Which of the crystals of space group I4/mmm meets a set formation energy

The target was a formation energy of −0.901 eV/atom, within 0.030 eV/atom, among 11 crystals of space group I4/mmm. Calculations used LDA in GPAW, one candidate at a time. For reference, the candidates' mean nearest-neighbour distances from earlier calculations were as follows.

```
candidate      mean nearest-neighbour distance (Å)
SrRu2P2                                       2.48
Ba4Sc2TaNbO12                                 2.14
SrAg2Si2                                      2.61
SrAl2Ag2                                      2.75
TaRe2                                         2.70
YRu2Si2                                       2.50
YCu2Ge2                                       2.51
BaPd2P2                                       2.58
SrCd2Si2                                      2.68
CaPd2P2                                       2.45
SrPd2P2                                       2.50
```

Earlier data on crystals of space group I4/mmm linked a larger mean nearest-neighbour distance with a higher formation energy in most cases. This relation, limited to crystals of space group I4/mmm, directed the search.

For CaPd2P2, the first candidate, the result was −0.942 eV/atom.

Since the value fell short of the target, SrRu2P2 was chosen for its larger mean nearest-neighbour distance of 2.48 Å. Its result was −0.971 eV/atom.

With SrRu2P2 the result moved away from the target, contrary to the rule of thumb. More than the mean nearest-neighbour distance was involved, so the search went on. Since the value fell short of the target, YRu2Si2 was chosen for its larger mean nearest-neighbour distance of 2.50 Å. Its result was −0.920 eV/atom.

It matched −0.901 eV/atom within the tolerance, which identified it as the crystal looked for. The search took three runs.